Candidates among films with (11-20) faces for a required ionisation energy

The task is to find, among 10 films with (11-20) faces, one whose ionisation energy equals 5.775 eV within 0.060 eV. Each candidate is calculated in turn with SIESTA at the PBEsol+D3(BJ) level. Prior to these calculations, all structures were relaxed using r2SCAN. Values of the band gap are available for all candidates from earlier calculations. They are set out in the following table.

\begin{tabular}{lrrr}
\hline
candidate & crystal structure & film & band gap (eV) \\
\hline
GaInS3(11-20) & R3c & 12.7 Å & 1.42 \\
Al3GaP2N2(11-20) & P3m1 & 8.7 Å & 1.00 \\
Cd4HgS5(11-20) & R3m & 8.3 Å & 1.61 \\
In5Sb2AsP2(11-20) & R3m & 8.7 Å & 0.97 \\
InCdSbS(11-20) & R3m & 8.8 Å & 1.30 \\
Ge(11-20) & P6\_3/mmc & 4.0 Å, H-capped & 2.95 \\
MgSiO3(11-20) & R3c & 4.8 Å & 3.40 \\
AlIn2P2N(11-20) & P3m1 & 5.8 Å & 0.63 \\
ZnSiO3(11-20) & R3m & 11.0 Å & 2.85 \\
KIO3(11-20) & R3m & 9.2 Å & 3.01 \\
\hline
\end{tabular}

Among films with (11-20) faces, those with a larger band gap have mostly been found to have a higher ionisation energy as well. The choice is guided accordingly. The search is begun with KIO3(11-20), for which 6.061 eV is obtained. The value exceeds the target. Next, ZnSiO3(11-20) is chosen for its smaller band gap (2.85 eV), and 6.827 eV is obtained. With ZnSiO3(11-20), the distance to the target increases, so the band gap cannot be the only relevant quantity. The search is carried on. As the value lies above the target, InCdSbS(11-20) is selected, having a smaller band gap of 1.30 eV. It gives 5.061 eV. By a straight line through the last two points, the target lies near a band gap of 1.93 eV. Cd4HgS5(11-20), with 1.61 eV, comes closest and gives 5.793 eV. The target, 5.775 eV, is met by this crystal, which is therefore the one sought.